Finding the share of Be replaced by Al at which BeNi (CsCl type) reaches a target lattice parameter c

The aim of this numerical experiment is to find the share of Be replaced by Al at which the lattice parameter c of BeNi (CsCl type) reaches 4.64 Å, within 0.04 Å, using SevenNet-0 calculations in SevenNet 0.13.0. Within the present set of calculations, the setting can take only the values 0, 33.3, 66.7 and 100 %, and values in between are not accessible.

Starting at 100 %, we obtain 5.00 Å. With the first run placed at the outermost setting and its result above the target, every remaining candidate lies on one side. The next step is 66.7 %, and it gives 4.88 Å. A straight line through the last two runs reaches the target at about 0 %. The nearest available setting is 0 %, and there the calculation gives 4.51 Å. A linear estimate based on the two latest runs puts the target near 23 %. Running at 33.3 %, the nearest available setting, we obtain 4.72 Å. Since 0 % and 33.3 % are adjacent settings whose results bracket the target of 4.64 Å, and neither result falls within the tolerance, the search closes without success. The best available choice is 33.3 %, at 4.72 Å, and the straight line joining the two results meets the target at about 21 %.